At which biaxial strain in its plane does the work function of HfSn2Te3SeS2 (single layer) reach 5.43 eV, within 0.01 eV? I answer this with PBE calculations in the unnamed code. Only the following settings can be used for a run: -1, -0.5, 0, +0.5 and +1 %.

My first run is at 0 % and gives 5.46 eV.

Since the result is too high and one point does not show the direction, I add a run at −0.5 %. It yields 5.43 eV.

The search is complete after two runs, as the result falls within the tolerance.